Screening crystals that contain antimony for a target maximum zone-centre phonon frequency without LO shift

Here we search 9 crystals that contain antimony for a maximum zone-centre phonon frequency without LO shift of 855.32 cm⁻¹, allowing 10.00 cm⁻¹ either way. Every calculation is a MACE-MPA-0 run in MACE, made for one candidate before moving on.

For each candidate the mean nearest-neighbour distance has been calculated before, and the values are listed in the table.

```
candidate,mean nearest-neighbour distance (Å)
Ga5SbP4 (Imm2),2.41
In3Ni3Sb2 (Pmm2),2.60
Ni3Sn2Sb2 (Cm),2.62
NaCa2Sb3O10 (P4/mmm),2.09
Sb2SeO2 (I4/mmm),2.46
La4BiSbS4 (P4/mmm),2.99
CaAg4Sb2 (R-3m),2.90
In3B2Sb4P (R3m),2.44
GaIn4Sb5 (R3m),2.81
```

In earlier results for crystals that contain antimony, those with a larger mean nearest-neighbour distance have mostly had a lower maximum zone-centre phonon frequency without LO shift, so we choose candidates with this in mind.

For the first candidate, In3Ni3Sb2, we obtain a maximum zone-centre phonon frequency without LO shift of 215.25 cm⁻¹. The target has not been reached, and so the next choice is Ga5SbP4, with a smaller mean nearest-neighbour distance (2.41 Å). This gives 352.66 cm⁻¹. The result is below the target. The next candidate should have a smaller mean nearest-neighbour distance, and NaCa2Sb3O10, at 2.09 Å, gives 854.03 cm⁻¹. With this result we have found the crystal sought, and the search ends.